The task is to identify which of 11 films with (110) faces has an electron affinity within 0.100 eV of 3.396 eV, calculating the electron affinity with r2SCAN in VASP 6.6.1 for one candidate at a time. All calculations used structures relaxed beforehand with PBEsol. Earlier calculations already provide the band gap for each candidate. These values are:

| candidate | crystal structure | film | band gap (eV) |
|---|---|---|---|
| BaAlAgH6(110) | F-43m | 10.8 Å | 1.0 |
| GaP(110) | zinc blende | 7.7 Å | 1.5 |
| NaF(110) | rock salt | 16.4 Å | 5.8 |
| Cd2As2O7(110) | – | 11 Å, O at the surface | 2.6 |
| YbH2(110) | Pnma | 4.4 Å | 3.5 |
| InAs(110) | – | 11 Å, As at the surface | 1.0 |
| GaAs(110) | zinc blende | 10.1 Å | 1.0 |
| KHS(110) | P2_1/m | 9.5 Å | 3.9 |
| ZnSe(110) | zinc blende | 12.0 Å | 2.3 |
| Si(110) | C2/m | 10.2 Å, H-capped | 1.6 |
| ZrSiO4(110) | – | 9 Å, O at the surface | 4.8 |

Among films with (110) faces, a larger band gap has mostly gone with a smaller electron affinity in earlier results, and the search uses this as a guide. Candidate 1, ZnSe(110), yields 3.637 eV. To bring the value down, Cd2As2O7(110) is chosen for its larger band gap of 2.6 eV. It yields 5.046 eV. For Cd2As2O7(110), the rule of thumb fails: the result moved away from the target. The band gap alone does not settle the matter, so the search goes on. Since the value is above the target, the next candidate has a larger band gap: ZrSiO4(110) at 4.8 eV, giving 3.374 eV. With this result the crystal in question is found, after three runs.